### A computational search of crystals that contain scandium for a specified refractive index

We search 11 crystals that contain scandium for one with a refractive index of 2.61 to within 0.02, computing each candidate in turn with r2SCAN+D3(BJ) in the unnamed code. The candidates and their band gap, as obtained in earlier calculations, are:

| candidate | band gap (eV) |
|---|---|
| Sc3Ga2InN6 (R3) | 2.27 |
| LaScO3 (P-6m2) | 1.96 |
| Sc2CuAgS4 (I-42m) | 1.61 |
| YScAlN3 (P3m1) | 0.70 |
| ScNbO4 (P2/c) | 4.01 |
| YScV2O8 (I-4) | 2.87 |
| ScInN2 (Pmn2_1) | 1.91 |
| ScAlCuAgS4 (I-4) | 1.80 |
| ScVO4 (I4_1/a) | 2.78 |
| CuScO2 (R-3m) | 2.46 |
| Sc2GaInO6 (R3) | 4.03 |

The choice of the next candidate follows a trend seen in earlier results for crystals that contain scandium: a larger band gap mostly accompanies a lower refractive index.

1. The search begins with YScV2O8. Its calculated refractive index is 2.25.
2. Since the value lies below the target, we choose Sc2CuAgS4, a crystal with a smaller band gap (1.61 eV). It returns 2.61.

With the target of 2.61 met, this crystal is the one sought, found after two runs.